Problem: which of 10 crystals of space group R-3 that contain silicon has an elastic constant C11 of 176.71 GPa, within 7.00 GPa? We calculate the elastic constant C11 one candidate at a time, with PBEsol in the unnamed plane-wave code.

For each candidate, the mean nearest-neighbour distance is known from earlier work. We list them here.

```json
[
  {"candidate": "ZnSiO3", "mean nearest-neighbour distance (Å)": 1.82},
  {"candidate": "Lu2CdSiO6", "mean nearest-neighbour distance (Å)": 1.92},
  {"candidate": "Si", "mean nearest-neighbour distance (Å)": 2.36},
  {"candidate": "Y2CdSiO6", "mean nearest-neighbour distance (Å)": 1.93},
  {"candidate": "In2CdSiO6", "mean nearest-neighbour distance (Å)": 1.91},
  {"candidate": "La2MgSiO6", "mean nearest-neighbour distance (Å)": 1.95},
  {"candidate": "La2CdSiO6", "mean nearest-neighbour distance (Å)": 1.96},
  {"candidate": "CaLa2SiO6", "mean nearest-neighbour distance (Å)": 1.97},
  {"candidate": "MgSiO3", "mean nearest-neighbour distance (Å)": 1.82},
  {"candidate": "La2ZnSiO6", "mean nearest-neighbour distance (Å)": 1.95}
]
```

We can use a trend found in earlier results for crystals of space group R-3 that contain silicon. In these crystals, the elastic constant C11 is mostly lower where the mean nearest-neighbour distance is larger. That guides our choice. A first calculation for CaLa2SiO6 yields an elastic constant C11 of 251.00 GPa. The last result lies above the target. We pick Si, since its mean nearest-neighbour distance of 2.36 Å is larger. Its result is 178.06 GPa. That is close enough to 176.71 GPa. This crystal is our answer.